The aim is to find the strain along [001] under uniaxial stress at which Li2TiNiS4 (P2/m) has a uniaxial stress of 0.64 GPa, to within 0.10 GPa. The runs use PET-OMat-S in UPET. The choice is limited to -2, -1, +1 and +2 %. Settings in between can't be run.

At -1 %, the result is -0.71 GPa. So far the result is too low. We know that more stretching needs more tensile stress. That points to +1 %, which gives 0.66 GPa. That is within the tolerance, so the search stops here.